At which thickness of a hydrogen-capped film with (11-20) faces does the minimum direct gap of SiGe (wurtzite) reach 2.5 eV, within 0.1 eV? Calculations with PBE in the unnamed code answer this. The data set covers 5.9, 7.9, 9.9 and 11.9 Å and no other settings.

We start at 11.9 Å. This gives 1.4 eV. At the end setting of the first run, the value was too low. So the search can only move one way. 9.9 Å comes next, with a result of 1.7 eV.

The last step helped, but not enough. Next is 7.9 Å. It gives 2.1 eV. Still short of the target. We continue in the same direction to 5.9 Å, which gives 2.5 eV. The target is met within the tolerance. The search ends after four runs.